At which biaxial strain in the (0001) plane does the in-plane stress of In2O3 (R-3c) reach −2.803 GPa, within 0.600 GPa? Calculations with PET-OMat-S+D3(BJ) in UPET answer this. The available settings are -2, -1, +1 and +2 %, and no others.

At +2 %, the first run gives 5.614 GPa.
The result is too high. Recall that more stretching needs more tensile stress. We therefore try +1 % and get 2.923 GPa.
From the last two runs, a straight line puts the target at about −1.1 %. The nearest setting is −1 %. There we get −2.925 GPa.
The value lies within the tolerance, so we stop.